We look for the pressure at which Mn3Al6CoCu2 (P4/mmm) has a maximum atomic spin moment of 1.71 μB, within 0.02 μB, and run PBEsol calculations in Quantum ESPRESSO 7.5 to find it. The data set contains runs at 0, 5, 10 and 20 GPa only.

Starting at 0 GPa, the calculation gives 2.12 μB. A value that is too high at the outermost setting leaves only one direction open. The search therefore tries 10 GPa next and obtains 1.87 μB. Drawing a straight line through the last two results, we expect the target at about 16.4 GPa. The run at 20 GPa, the nearest option, yields 1.71 μB. This value falls within the tolerance of the target, so the search ends here after three runs.

The table below gives each run in the sequence in which it took place.

| pressure (GPa) | max. spin moment of an atom (μB) |
|---|---|
| 0 | 2.12 |
| 10 | 1.87 |
| 20 | 1.71 |